## Selecting among crystals that contain gallium by effective hole mass

Which of 10 crystals that contain gallium reaches an effective hole mass of 0.300 mₑ, to within 0.009 mₑ? Candidates are calculated in turn with PBEsol in the unnamed code. The table below lists the minimum direct gap of every candidate, taken from earlier calculations.

\begin{tabular}{lrr}
\hline
candidate & structure & minimum direct gap (eV) \\
\hline
AlGaAu2S4 & I-4 & 0.30 \\
ZnGa2SnN4 & I-42m & 0.68 \\
Zn2GaPN4 & I-4 & 2.92 \\
Al5GaP6 & Cm & 1.61 \\
Y2Al5GaN8 & P4/mmm & 1.84 \\
Al3GaIn2P6 & P3m1 & 1.11 \\
AlGaIn2As3P & Cm & 0.45 \\
Al3Ga2AsP4 & R3m & 1.54 \\
Ga2TeSeS & Cc & 1.83 \\
Ga2CuPS2 & I-4m2 & 0.41 \\
\hline
\end{tabular}

The choice is guided by earlier results for crystals that contain gallium: in these, a larger minimum direct gap mostly comes with a larger effective hole mass. Calculation starts with Ga2TeSeS, whose effective hole mass comes out at 0.431 mₑ. This is too high, so a crystal with a smaller minimum direct gap is next: Al3Ga2AsP4, with 1.54 eV. It gives 0.305 mₑ. The search therefore ends here, with this crystal as the one sought.